Finding a target band gap among crystals that contain calcium

This entry searches 9 crystals that contain calcium for a band gap of 1.409 eV, within 0.080 eV. Each candidate is calculated in turn with PBEsol in VASP 6.6.1.

For each candidate, the formation energy is known from earlier calculations. The values follow.

```
candidate     structure  formation energy (eV/atom)
CaMnS2              R3m                     -1.0934
Ca2MgSe3             Cc                     -1.5378
Ca2NbBiO6          I4/m                     -2.4826
BaCaMgTeO6        F-43m                     -2.3726
CaAlInTe2S2          C2                     -0.9089
BaCa2PbBiSbS       I4mm                     -1.0248
Ca3MgGe2          Pn-3m                     -0.4971
BaCaTiO4           I4mm                     -3.0806
SrCa2As2          P-3m1                     -1.1687
```

Within crystals that contain calcium, the band gap is mostly smaller where the formation energy is higher. Earlier results show this trend. It guides which candidate comes next.

Starting with Ca2MgSe3 gives 2.856 eV. The result is above the target. The next candidate should have a higher formation energy. Ca3MgGe2, at -0.4971 eV/atom, gives 0.000 eV. A linear estimate from the last two results gives a formation energy of about -1.0105 eV/atom. The closest remaining candidate is BaCa2PbBiSbS, at -1.0248 eV/atom. The result is 0.323 eV. This is too low. A crystal with a lower formation energy is next: SrCa2As2, with -1.1687 eV/atom. It gives 1.429 eV. The search ends with this crystal, after four runs. Its result is within the tolerance.